Using LDA (VWN) in FLEUR MaX-R8.1, we searched for the biaxial strain in the (001) plane giving a band gap of 1.598 eV for Zr2BrN2Cl (Pmm2), to within 0.010 eV. Structural relaxation had been done separately, with PBE+D3(BJ). Runs were possible only at -0.8, 0, +0.8 and +1.6 %.

We started at 0 %, which gave 1.742 eV. Too high, with no direction known from one run: the next run was at +0.8 % and gave 1.669 eV. A linear estimate from the last two runs put the target near +1.58 %, so we ran at +1.6 %, the closest setting available. It gave 1.597 eV. It was within the tolerance, so the search stopped there.